I used PET-OMAD-S in UPET 0.3.1 to find which of 12 crystals that contain tantalum reaches a bulk modulus of 249.93 GPa. The tolerance was 7.00 GPa, and each run covered one candidate.

I looked up the formation energy for each candidate in earlier calculations. The table below lists them.

| candidate | structure | formation energy (eV/atom) |
|---|---|---|
| Ta2Zn3CdN6 | C2 | −0.435 |
| TaPtSi2 | P4/mmm | −0.513 |
| Hf2TaC2N | P-3m1 | −1.293 |
| TaGeSnC | P3m1 | 0.641 |
| TaW2N3 | R32 | −0.680 |
| Ta2NbMoC2 | P3m1 | −0.509 |
| Ta6SnSb | F4_132 | −0.122 |
| Ta2NbMoP4 | Pmm2 | −0.967 |
| Zr2Ta3Si2C3 | R3m | −0.678 |
| HfTaC2 | R3m | −0.194 |
| Ti3Ta2Nb2N7 | R3m | −1.499 |
| TiTaNbCN2 | P1 | −1.019 |

The choice was guided by earlier results for crystals that contain tantalum. In those, a higher formation energy mostly came with a lower bulk modulus.

1. Ta2NbMoC2 came first. Its bulk modulus is 231.72 GPa.
2. The value is too low. Next came Zr2Ta3Si2C3, with a lower formation energy of −0.678 eV/atom. That gives 183.44 GPa.
3. With Zr2Ta3Si2C3, the rule of thumb failed. Other factors besides formation energy matter here. We are below the target, so we look for a lower formation energy. The choice falls on Hf2TaC2N, with −1.293 eV/atom, which gives 262.72 GPa.
4. A straight line through the last two results puts the target at a formation energy of about −1.194 eV/atom. TiTaNbCN2 comes nearest among those left, at −1.019 eV/atom. It gives 251.09 GPa.

This is the one. The search among the crystals stops here.